Which of 12 crystals that contain sulfur has a mean nearest-neighbour distance of 2.47 Å, within 0.02 Å? The mean nearest-neighbour distance is determined for one candidate at a time with GPAW 26.7.0 using PBEsol.

The mean atomic mass of every candidate is already known and is listed in the following table.

| candidate | structure | mean atomic mass (u) |
|---|---|---|
| SnSeSN2 | I-4m2 | 52 |
| ZnCd3Se2S2 | Pm | 78 |
| K2BaS2 | P-3m1 | 56 |
| Li2VCuS4 | P-42m | 32 |
| LiInS2 | I-42d | 46 |
| GePbSeS | Pmn2_1 | 98 |
| LiTa2AgS6 | Cmmm | 67 |
| Sr4Cu4Se2SOF4 | I4mm | 55 |
| ZnSO4 | F-43m | 27 |
| KY3TeSeS3 | P-6 | 68 |
| RbKCu6S4 | Cm | 53 |
| Hg6Te3Se2S | P3m1 | 148 |

The choice of candidates was guided by earlier results for crystals that contain sulfur, in which a higher mean atomic mass is mostly accompanied by a larger mean nearest-neighbour distance.

Beginning with Li2VCuS4, one obtains a mean nearest-neighbour distance of 2.25 Å. The value lies below the target, which points to a candidate whose mean atomic mass is higher. For SnSeSN2, with 52 u, the result is 2.10 Å. Contrary to the guiding rule, the result for SnSeSN2 lies further from the target, so factors other than the mean atomic mass also play a part. Since the target is undershot, the next candidate is ZnCd3Se2S2, whose mean atomic mass is higher at 78 u, and it returns 2.47 Å. ZnCd3Se2S2 meets the target with 2.47 Å, after three runs.